The question here is which number of layers gives PtS2 (CdI2 type) an ionisation energy of 5.620 eV, within 0.040 eV. I calculated it with optB88-vdW in CP2K. Structure relaxation was done earlier with PBE+D3(BJ), and I kept those structures here. The only settings available for runs are 1, 2, 3 and 4 layers.

At 1 layer the result is 6.528 eV. Since the starting setting was already an extreme one and the result was too high, I could only move in one direction. The next run, with 2 layers, gives 5.701 eV. Right direction, not far enough yet. Next is 4 layers, giving 5.495 eV. Since 2 layers and 4 layers bracket the target, the next run is at 3 layers, between them, giving 5.594 eV. This lies within the tolerance, which ends the search after four runs.

The table below lists every run from this page in the order they were done.

| layers | ionisation energy (eV) |
|---|---|
| 1 | 6.528 |
| 2 | 5.701 |
| 4 | 5.495 |
| 3 | 5.594 |